I now ask what biaxial strain in the (0001) plane brings the Fermi velocity of Co3Ir (P-6m2) to 2.56 ×10⁵ m/s, allowing a tolerance of 0.01 ×10⁵ m/s. To find out, I carried out a series of LDA calculations in GPAW. The atomic positions and cell shapes are those obtained by an earlier relaxation with PBEsol. The available data are limited to the settings -2, -1, 0, +1 and +2 %.

The run at 0 %, with which I began, gives 2.59 ×10⁵ m/s. Being above the target, this result calls for a second run to establish the direction. At +2 % I obtain 2.50 ×10⁵ m/s. A straight line through the last two runs reaches the target at about +0.7 %. The nearest available setting is +1 %, and there I obtain 2.55 ×10⁵ m/s. This lies within the tolerance of the target, so I end the search here, after three runs.

All of the runs discussed so far appear in the table that follows, in the order in which I performed them.

```
strain (%),mean Fermi velocity (×10⁵ m/s)
0,2.59
2,2.50
1,2.55
```